Using UPET with PET-OMat-S, a series of runs is made to locate the biaxial strain in the (11-20) plane at which the density of SnPbTeS (R3m) matches 6.818 g/cm³ to within 0.010 g/cm³. Calculations can be run only at the following settings: -1.2, 0, +1.2 and +2.4 %.

Run one is made at 0 % and gives 6.721 g/cm³.

It is known that stretching a crystal usually lowers its density. With the present value too low, the search therefore moves to −1.2 %, which returns 6.814 g/cm³.

This falls within tolerance, so the search is complete after two runs.